For Al2O3 (R-3c), the band gap depends on the biaxial strain in the (10-10) plane. Using PBE in SIESTA, we search for the biaxial strain in the (10-10) plane that gives 5.90 eV, within 0.02 eV. Consider only -2.4, -1.6, -0.8 and 0 %, since runs at any other setting are not possible here.

At -2.4 %, the calculation yields 6.10 eV.

At the outermost setting the value is too high. The remaining candidates all lie on one side, and the next is -0.8 %. This run gives 5.96 eV.

From the last two runs, a linear estimate gives -0.11 %. The run at the nearest setting, 0 %, yields 5.87 eV.

The search ends without a setting that meets the target 5.90 eV. The results for the neighbouring settings -0.8 % and 0 % bracket it, yet both lie outside the tolerance. Setting 0 % comes closest, with 5.87 eV. By linear interpolation, the target would be reached at about -0.27 %.